We want a crystal with a formation energy of -0.990 eV/atom, within 0.080 eV/atom, from a list of 14 crystals with the spinel structure. Method: PBEsol, program: VASP, one candidate per run. The candidates with their known mean atomic mass:

| candidate | mean atomic mass (u) |
|---|---|
| FeNi2O4 | 33.89 |
| MnFe2O4 | 32.95 |
| Fe2HgS4 | 62.93 |
| Cr2CuS4 | 42.25 |
| Al2NiO4 | 25.24 |
| Mg2SiO4 | 20.10 |
| Mn2FeO4 | 32.82 |
| Au2MoO4 | 79.13 |
| LiAu2F4 | 68.12 |
| Al2CoO4 | 25.27 |
| Mg2GeO4 | 26.46 |
| Mg2SnO4 | 33.05 |
| MgCr2O4 | 27.47 |
| Cr2AgTe4 | 103.18 |

The choice is guided by earlier results for crystals with the spinel structure, where a higher mean atomic mass mostly came with a higher formation energy.

Run 1 is Mn2FeO4, and the formation energy comes out as -1.564 eV/atom. That falls short. Trying a higher mean atomic mass with Cr2CuS4 (42.25 u) gives -0.663 eV/atom. From a straight line through the last two results, we'd want a mean atomic mass near 38.83 u. FeNi2O4 comes nearest (33.89 u) and gives -1.068 eV/atom. So this crystal is the one the search was after. Done after three runs.